Which of the crystals of space group P4/mmm has the wanted maximum zone-centre phonon frequency without LO shift?

We search 10 crystals of space group P4/mmm for a maximum zone-centre phonon frequency without LO shift of 907 cm⁻¹, within 20 cm⁻¹, calculating one candidate at a time with PBE in SIESTA 5.4.2.

We already know the volume per atom of each candidate from previous calculations. The values are as follows.

```
candidate   volume per atom (Å³)
ZnAgPt2                    15.64
Li5GaTeN2                  16.33
SrLi4S2Br2                 24.16
SrZnO2                     14.38
Cs5ICl4                    44.57
NaP                        18.00
WMoO6                      14.10
Rb5ICl4                    38.88
Li2MgSn                    19.54
K5ICl4                     34.49
```

Earlier results for crystals of space group P4/mmm show that those with a larger volume per atom mostly have a lower maximum zone-centre phonon frequency without LO shift. We use this to guide the choice.

We start with SrLi4S2Br2, whose maximum zone-centre phonon frequency without LO shift comes out at 477 cm⁻¹. The value is too low. Next comes WMoO6, whose volume per atom of 14.10 Å³ is smaller, and it gives 899 cm⁻¹. So this is the crystal we want. The search takes two runs in total.